### Finding a crystal with a given mean nearest-neighbour distance among crystals of space group I-4m2

The task is to find, among 8 crystals of space group I-4m2, one with a mean nearest-neighbour distance of 2.529 Å, within 0.010 Å. Candidates are calculated one after another with PBE in VASP.

We already have the mean atomic mass for each crystal, as follows.

| candidate | mean atomic mass (u) |
|---|---|
| In2CuPS2 | 65 |
| Al2Ga3Sb2As3 | 73 |
| Sc2GeS4 | 42 |
| NbAlAgRu | 82 |
| In2CuSbS2 | 80 |
| In2CuAsS2 | 72 |
| Cs2INO8 | 45 |
| Ba2MnReSb4 | 125 |

We can use a trend from earlier results for crystals of space group I-4m2: those with a higher mean atomic mass mostly show a larger mean nearest-neighbour distance. We start with NbAlAgRu, which gives 2.710 Å. The result lies above the target, so we pick In2CuPS2, whose mean atomic mass of 65 u is lower. Its result is 2.448 Å. We next take In2CuAsS2, whose mean atomic mass of 72 u is closest to the linear estimate of 70 u from the last two results. It gives 2.472 Å. A linear estimate from the last two results places the target near a mean atomic mass of 89 u. The nearest remaining candidate is In2CuSbS2 (80 u), which yields 2.523 Å. This crystal meets the target within the tolerance, and no further candidates need to be checked.